### Finding a crystal with a chosen ionisation energy among films that contain cadmium

I want to find, among 14 films that contain cadmium, one with an ionisation energy of 5.394 eV, within 0.060 eV. I compute the candidates one after another with PBEsol in GPAW 26.7.0. For the structures, I used those obtained earlier by relaxation with PBE.

For each candidate the band gap is available from earlier calculations and is listed here.

| candidate | crystal structure | film | band gap (eV) |
|---|---|---|---|
| Cd3SeS2(11-20) | P3m1 | 6.4 Å | 1.7 |
| CdHgS2(11-20) | R3m | 10.5 Å | 0.9 |
| Cd2SeS(11-20) | R-3m | 4.0 Å | 1.1 |
| MgCdSe2(11-20) | P3m1 | 4.3 Å | 2.6 |
| SrZnCdP2(0001) | – | 15 Å, Zn at the surface | 0.4 |
| MnCdSe2(11-20) | R3m | 6.4 Å | 0.3 |
| HgCdTe2(11-20) | – | 7 Å, Te at the surface | 1.0 |
| BeCd2Se2S(010) | Imm2 | 18.4 Å | 1.2 |
| BaCd2Sb2(10-11) | P-3m1 | 11.2 Å | 0.4 |
| CdTe(10-10) | wurtzite | 12.1 Å | 1.2 |
| LiCdAs(110) | half-Heusler | 8.9 Å | 0.5 |
| Cd3Te2Se(10-10) | – | 12 Å, Se at the surface | 1.1 |
| Cd2HgSeS2(11-20) | P3m1 | 8.5 Å | 1.2 |
| Cd3TeSeS(010) | Imm2 | 4.4 Å | 1.6 |

I guide the choice by a trend seen in earlier results for films that contain cadmium: those with a larger band gap mostly have a higher ionisation energy. My first calculation is for BaCd2Sb2(10-11). It gives 3.890 eV. The last value is too low. I continue with Cd3SeS2(11-20), whose band gap of 1.7 eV is larger, and get 5.872 eV. The last value is too high. I continue with CdTe(10-10), whose band gap of 1.2 eV is smaller, and get 5.372 eV. That matches the target of 5.394 eV within the tolerance, and I stop after three runs.